## The density of Hf3Nb3C5 (Cm) as a function of biaxial strain in the (100) plane: locating the target

This part of the work searches over biaxial strain in the (100) plane for Hf3Nb3C5 (Cm) until its density matches 10.471 g/cm³ to within 0.020 g/cm³, using PBE calculations in VASP. Runs are only possible at -3, -2, -1 and 0 %.

First up is the run at 0 %, which gives 10.195 g/cm³. So far the result is too low. Since stretching a crystal usually lowers its density, we moved to -1 % next, and that gave 10.333 g/cm³.

Following a straight line through the last two runs, the target should be near -2.0 %. At -2 %, the nearest setting available, we get 10.476 g/cm³. This is close enough to the target of 10.471 g/cm³, and we stop after three runs.

For reference, the full set of runs follows in the order they were carried out.

```
strain (%)  density (g/cm³)
0                    10.195
-1                   10.333
-2                   10.476
```